I sought the share of Pd replaced by Sn at which the lattice parameter a of Li2CdPd (Heusler) reaches 6.2886 Å within 0.0200 Å, using PBEsol calculations in GPAW 26.7.0. Calculations can be carried out only at the following settings: 0, 25, 50, 75 and 100 %.

My first run used 75 % and gave a value of 6.4966 Å.

With the result above the target and no direction yet known, I tried 100 % next, which gave 6.6196 Å.

A straight line through the last two runs reaches the target at about 33 %. The nearest available setting is 25 %, which gave 6.2787 Å.

The result agrees with the target within the tolerance, and the search was complete after three runs.

The complete sequence of runs described above is listed in the following table.

<table>
<tr><th>share replaced (%)</th><th>a (Å)</th></tr>
<tr><td>75</td><td>6.4966</td></tr>
<tr><td>100</td><td>6.6196</td></tr>
<tr><td>25</td><td>6.2787</td></tr>
</table>